Which of the crystals of three elements has the mean nearest-neighbour distance we need

Here is how I searched 13 crystals of three elements for a mean nearest-neighbour distance of 1.90 Å, to within 0.03 Å. Each candidate was calculated separately with SevenNet-l3i5 in SevenNet.

These are the candidates, each with its known mean atomic mass:

| candidate | structure | mean atomic mass (u) |
|---|---|---|
| FeCoSn2 | P6/mmm | 88.0 |
| SnS2O6 | Pa-3 | 31.0 |
| Cu3Ag2Se4 | P-43m | 80.3 |
| CdGeP2 | I-42d | 61.7 |
| Rb4MoS4 | P-43m | 62.9 |
| In2NiSn | P3m1 | 101.8 |
| Cr2GeO4 | spinel | 34.4 |
| W2MoSi6 | C2/m | 70.2 |
| HfSn3O8 | P-42m | 55.2 |
| Zr3SiO8 | P-43m | 35.8 |
| GaInSb2 | P3m1 | 107.0 |
| TaCoIr | Imma | 144.0 |
| TiTaO4 | Pmn2_1 | 48.8 |

The choice was guided by earlier results on crystals of three elements: those with a higher mean atomic mass mostly also have a larger mean nearest-neighbour distance.

I began with TaCoIr and found a mean nearest-neighbour distance of 2.57 Å. That was too high. I tried Cu3Ag2Se4 next, with a mean atomic mass of 80.3 u, which is lower, and found 2.53 Å. Too high. Next I took SnS2O6, whose mean atomic mass is lower (31.0 u), and got 1.61 Å. Following a straight line through the last two results, the target lies at a mean atomic mass of about 46.5 u. The nearest crystal left is TiTaO4 (48.8 u), and its result was 1.97 Å. A linear estimate from the two latest results gives a mean atomic mass near 45.3 u. I picked Zr3SiO8, whose mean atomic mass of 35.8 u is closest, and found 1.92 Å. So this is the crystal I was looking for, and I stopped after five runs.